This study searches for the biaxial strain in the (001) plane that brings the volume per atom of In4Se3S3 (P2/m) to 25.113 Å³, to within 0.090 Å³, using r2SCAN+D3(BJ) calculations in VASP. Only the settings -3, -1.5, 0, +1.5 and +3 % were available for the runs.

A first calculation at +1.5 % returns 24.752 Å³.

At this point the result is too low. It is known that stretching a crystal usually gives it more volume. This points the search toward +3 %, where the value is 25.166 Å³. Since this falls within the tolerance, the search is finished.